The question here is which biaxial strain in the (010) plane brings the mean nearest-neighbour distance of SnPb5Se6 (P2/m) to 3.090 Å within 0.002 Å, and we address it with PBE in VASP 6.6.1. Runs were possible at -0.8, 0, +0.8 and +1.6 % and at no other settings, which limits the question to these points.

The search opens with a run at 0 %, which gives 3.082 Å.

The value so far was too low. Because stretching a crystal usually moves its atoms apart, the next run used +0.8 %, which gave 3.091 Å. That is close enough to the target of 3.090 Å, and the search is complete after two runs.